Which of 17 crystals of space group R3m has a density of 2.190 g/cm³, within 0.200 g/cm³? We calculate the density one candidate at a time with AM05 in SIESTA. The table below gives the known mean atomic mass of each candidate.

```
candidate    mean atomic mass (u)
SrMgTeSe                     79.6
Mg3Cd4Se5S2                  70.1
In5AsP4                      77.3
CsSe3Cl                      81.1
CdHgTeSe                    129.9
CuBiSe2                     107.6
GaInSbAs                     95.3
Si6GeSn                      45.0
Al2SbAs                      62.7
LiBS2                        20.5
FePO3                        27.0
Ga5AsP4                      54.7
MgHgS2                       72.3
In2SbP                       95.6
Zn3Cd2S5                     58.1
Al5AsP4                      33.4
AlBAs2                       46.9
```

Among crystals of space group R3m, a higher mean atomic mass has mostly gone with a higher density in earlier results, which helped direct the search. The first candidate is Mg3Cd4Se5S2, whose density comes out as 4.323 g/cm³. This is too high, so a crystal with a lower mean atomic mass comes next: FePO3, whose mean atomic mass is 27.0 u. It gives 3.569 g/cm³. The value exceeds the target, so the next candidate has a lower mean atomic mass. This is LiBS2, with 20.5 u, and it gives 2.255 g/cm³. Its value matches the target of 2.190 g/cm³ within the tolerance, so this crystal is the one the search was looking for.